Which of the 12 crystals that contain germanium has a minimum direct gap of 4.74 eV, to within 0.10 eV? The minimum direct gap is calculated for one candidate at a time with PBEsol in GPAW 26.7.0. These calculations start from structures that had already been relaxed with PBE.

For all candidates, the mean atomic mass is available in advance:

| candidate | structure | mean atomic mass (u) |
|---|---|---|
| ZrHfGeO6 | P3m1 | 48.7 |
| Hf2GeO6 | C2 | 58.4 |
| TiGe2O6 | C2 | 32.1 |
| Sc2TiGeO7 | Cmc2_1 | 29.3 |
| Si3Ge3N8 | R3 | 29.6 |
| HfGe3O8 | Immm | 43.7 |
| Si5Ge | Imm2 | 35.5 |
| Si2GeO6 | C2 | 25.0 |
| In2Ge2O7 | C2/m | 44.3 |
| Hf5GeN8 | Pm | 76.9 |
| Si3Ge3N8 | Pm | 29.6 |
| Sc2GeTe2Se2 | Imm2 | 82.2 |

For crystals that contain germanium, earlier calculations indicate that a smaller minimum direct gap mostly accompanies a higher mean atomic mass. The candidates are ranked accordingly.

First, Si3Ge3N8 (Pm) is calculated, giving 3.14 eV.

As the value falls short of the target, a crystal with a lower mean atomic mass is chosen next. This is Si2GeO6, at 25.0 u, and the result is 4.70 eV.

With this result inside the tolerance, the crystal sought has been found.